Problem: find the biaxial strain in the (10-10) plane for which the mean nearest-neighbour distance of GaP (wurtzite) is 2.363 Å, within 0.001 Å. Method: calculations with PBEsol, carried out in GPAW 26.7.0. Runs are possible at -0.8, 0, +0.8 and +1.6 % and at no other setting.

The first run, at 0 %, gives 2.372 Å.

The value so far is too high. Since stretching a crystal usually moves its atoms apart, the next setting to try is −0.8 %, which gives 2.363 Å. That result is close enough to 2.363 Å, and the search stops after two runs.